From a set of 11 crystals that contain germanium, a crystal with a band gap of 1.38 eV, within 0.10 eV, is to be found by successive PBE+D3(BJ) calculations with CP2K. Prior to these calculations, all structures were relaxed with r2SCAN.

For every candidate, the mean atomic mass is already available and is listed below.

```
candidate	structure	mean atomic mass (u)
Si11GeN16	P1	22
SiGe5N8	Pm	36
K2GeBr6	P4/mnc	70
GeO2	P6_222	35
GeO2	Pccn	35
SiGeSn2Se8	Pmmm	81
Si3GeSeN4O	P1	31
SiGeSn2S8	Pmmm	50
GeO2	fluorite	35
SiGeSn2O8	Pmmm	39
Li4Cd2GeSnS8	Pm	44
```

In previous results for crystals that contain germanium, the mean atomic mass and the band gap tend to move in opposite directions, so a higher mean atomic mass is taken to indicate a smaller band gap when candidates are selected.

Calculation of the first candidate, Si11GeN16, gives 4.47 eV.

The value exceeds the target, so a candidate with a higher mean atomic mass is chosen. For SiGeSn2S8 (50 u), 0.00 eV is obtained.

From a straight line through the two most recent results, a mean atomic mass of about 41 u is expected to meet the target. SiGeSn2O8 (39 u) comes closest among those left and gives 1.34 eV.

With this value, the target of 1.38 eV is reached, and this crystal was taken as the answer after three runs.